## Searching over biaxial strain in its plane for a target mean nearest-neighbour distance in W3MoSe8 (single layer)

The aim here is to find the biaxial strain in its plane that gives W3MoSe8 (single layer) a mean nearest-neighbour distance of 2.555 Å, within 0.001 Å. I ran the calculations with r2SCAN in VASP. The settings are limited to 0, +1, +2 and +3 %, so any run has to use one of them.

The first run, at 0 %, gave 2.534 Å. The value so far is too low. Since stretching a crystal usually moves its atoms apart, I moved to +2 %, which gave 2.548 Å. The last two runs put the target at about +3.0 % on a straight line. At +3 %, the nearest available setting, I got 2.555 Å. Since this lies within the tolerance, no further runs were needed. The search took three runs in total.